The biaxial strain in the (0001) plane required for Zr3N (R-3c) to have a volume per atom of 18.176 Å³, within a tolerance of 0.030 Å³, is found through a series of r2SCAN calculations in the unnamed plane-wave code. Calculations are available only at the settings -2.25, -1.5, -0.75 and 0 %.

The opening run is made at 0 % and gives 18.244 Å³. Physical reasoning fixes the next step. The present value is too high, and stretching a crystal usually gives it more volume, so the search continues with -0.75 %, giving 18.077 Å³. The search ends without a setting that satisfies the tolerance. The results for -0.75 % and 0 %, adjacent among the available settings, bracket the target of 18.176 Å³ without falling within the tolerance of it. The closest result is 18.244 Å³, obtained with 0 %. A straight line between the two results meets the target near -0.31 %.